What biaxial strain in the (0001) plane gives Ti4ZnPbN2 (P-6m2) a volume per atom of 14.08 Å³, within 0.02 Å³? HSE06 calculations in the unnamed code provide the answer. Calculations are available only at -0.8, 0, +0.8 and +1.6 %.

The first run, at 0 %, gives 13.93 Å³.

+0.8 % comes next and gives 14.09 Å³. It was chosen because the value so far is too low and stretching a crystal usually gives it more volume.

This is within the tolerance, so the search ends after two runs.